Among 10 crystals of space group P4mm, we search for one whose formation energy is -0.807 eV/atom within 0.090 eV/atom. The candidates are calculated one by one with PBE, using ABINIT 10.8.3.

The candidates and their volume per atom, as known from earlier calculations, are these:

| candidate | volume per atom (Å³) |
|---|---|
| Na2TaNbO6 | 12.66 |
| NaZr2BiO6 | 14.77 |
| YSc2InN4 | 12.80 |
| ZrTiSn2O6 | 14.31 |
| CaTi2PbO6 | 13.37 |
| SrSc2Si2 | 31.75 |
| NaTi2BiO6 | 13.32 |
| Sr2ZrTiO6 | 13.54 |
| MgSc2Si2 | 26.12 |
| KNbO3 | 13.43 |

Earlier results suggest a useful rule for crystals of space group P4mm: those with a larger volume per atom mostly have a higher formation energy. The search followed this rule. For CaTi2PbO6, the first candidate, the calculated formation energy is -2.698 eV/atom. The result is below the target. We therefore pick MgSc2Si2, whose volume per atom is larger at 26.12 Å³, and obtain -0.047 eV/atom. Since the value is too high, the next choice is NaZr2BiO6, with a smaller volume per atom of 14.77 Å³. Its result is -2.496 eV/atom. It is worth recording how this search ended. The runs completed so far, read alongside the search rule, indicate that the crystal we are looking for should have a volume per atom between 14.77 Å³ and 26.12 Å³. None of the remaining candidates lies in that window, so the search closes without a result. Of the crystals computed, MgSc2Si2 came closest, with -0.047 eV/atom.